## Identification of a crystal with a specified work function among sheets that contain tantalum

A work function of 7.53 eV, within 0.05 eV, is the target of this search among 11 sheets that contain tantalum. For each candidate, the work function is obtained from a separate rev-vdW-DF2 calculation in VASP 6.6.1. The following table lists the mean nearest-neighbour distance of every candidate, as known from earlier calculations.

```
candidate,form,mean nearest-neighbour distance (Å)
TaCrTe4,2 layers,2.711
TaMoTe4,single layer,2.751
TaNbPdS6,single layer,2.408
TaSnSe4,single layer,2.627
TaCrSe4,single layer,2.519
Ta2PdSe6,2 layers,2.542
TaWS4,2 layers,2.431
TaMoO4,2 layers,2.053
TaTe2,single layer,2.754
TaWMo2S8,single layer,2.414
TaMoS4,single layer,2.431
```

Earlier results for sheets that contain tantalum show that those with a larger mean nearest-neighbour distance mostly have a smaller work function. This is used to guide the choice of candidates.

1. For TaCrTe4, the first candidate, the calculated work function is 4.90 eV.
2. This result is below the target, so a crystal with a smaller mean nearest-neighbour distance is taken next: TaMoO4, whose mean nearest-neighbour distance is 2.053 Å. It gives 7.55 eV.

This is within the tolerance around the target of 7.53 eV, so this crystal is the one sought. The search is ended after two runs.